Which of 9 crystals of two elements has a minimum direct gap of 1.847 eV, within 0.100 eV, is determined by calculating the minimum direct gap of one candidate at a time with PBEsol in Quantum ESPRESSO 7.5. The calculations used structures previously relaxed with r2SCAN.

Known values of the mean atomic mass are available for all candidates and are given in the following table.

\begin{tabular}{lr}
\hline
candidate & mean atomic mass (u) \\
\hline
Nb2O5 (Cm) & 37.97 \\
SiC (P6\_3mc) & 20.05 \\
CaF2 (fluorite) & 26.02 \\
AlAs (zinc blende) & 50.95 \\
AlP (wurtzite) & 28.98 \\
GeO2 (C222\_1) & 34.88 \\
InI (Cmcm) & 120.86 \\
ZrO2 (C2/m) & 41.07 \\
Li2O (antifluorite) & 9.96 \\
\hline
\end{tabular}

Among crystals of two elements, a higher mean atomic mass has in earlier results mostly gone with a smaller minimum direct gap, and the choice is made accordingly.

For the first candidate, Li2O, the minimum direct gap comes out as 5.447 eV. As the result lies above the target, AlAs is chosen next for its higher mean atomic mass of 50.95 u. It yields 1.881 eV. This lies within the tolerance, which identifies this crystal as the one sought.